Calculations with PBEsol in VASP are used to determine the share of S replaced by O at which ZnS (zinc blende) attains a Debye temperature of 361.2 K, to within 0.8 K. Only the settings 0, 25, 50, 75 and 100 % are open to calculation, which means that the value in question has to be located within this fixed set.

We begin at 75 %, where the calculation gives 376.8 K. The value so far lies above the target, but one run alone does not reveal the direction in which to move, so a second is made at 50 %, giving 361.3 K. With this value inside the tolerance, the search comes to an end.